The question was at which biaxial strain in the (0001) plane the strain normal to the plane of GaInP2 (P3m1) came to −0.611 %, within 0.060 %. This was answered by r2SCAN calculations in VASP. Only the settings -1.5, -0.75, +0.75 and +1.5 % were available for runs.

A first calculation at +0.75 % gave −0.315 %.

Result too high. Because a crystal that is stretched in a plane usually gets thinner across it, the search moved to +1.5 %, which returned −0.624 %. This result was close enough to the target of −0.611 %, within the tolerance, and the search was finished.